### Young's modulus across crystals that contain tellurium: search for a target value

Among 11 crystals that contain tellurium, I searched for one whose Young's modulus is 184.33 GPa to within 1.00 GPa. Each candidate was calculated separately with PET-OMat-S in UPET 0.3.1. The table below gives the volume per atom of each candidate, taken from earlier calculations.

```
candidate        structure  volume per atom (Å³)
ZnCd4Te2Se2S            Cm                30.029
InTlTe2             I4/mcm                34.901
Zn3CdTe3S               Pm                28.580
RuTe2                 Pa-3                22.399
Cd2HgTe2S             P3m1                32.974
Hg4Te2SeS             C2/m                26.152
Sn4TeSe2S5              Cm                26.483
Mg5Te4S                R3m                32.055
Li4Al2Ga2Te5Se3         P1                27.945
V2CuAuTe4            P-6m2                27.813
Te5Se3              I4/mmm                28.875
```

Among crystals that contain tellurium, earlier results indicate that a larger volume per atom usually comes with a lower Young's modulus. This tells me which candidate to try.

I began with InTlTe2, whose Young's modulus I calculated as 20.26 GPa.

Since the value falls short of the target, I took RuTe2, whose volume per atom is smaller at 22.399 Å³. The result was 184.92 GPa.

This crystal is the one I was looking for.